**Choosing the share of Au replaced by W at which Au (bcc) attains a required density**

This section looks for the share of Au replaced by W at which the density of Au (bcc) comes to 18.75 g/cm³ (to within 0.01 g/cm³). The calculations use PBE in Quantum ESPRESSO 7.5. Calculations can be run only at the following settings: 0, 25, 50, 75 and 100 %.

We begin at 50 %, which gives 18.72 g/cm³. That is too low, and one run does not show which way to go, so a second run is made at 100 %. It gives 18.92 g/cm³. Since the target falls between the values at 50 % and 100 %, we try 75 %, which lies in between, and obtain 18.75 g/cm³. That is close enough to the target to count, and the search ends here.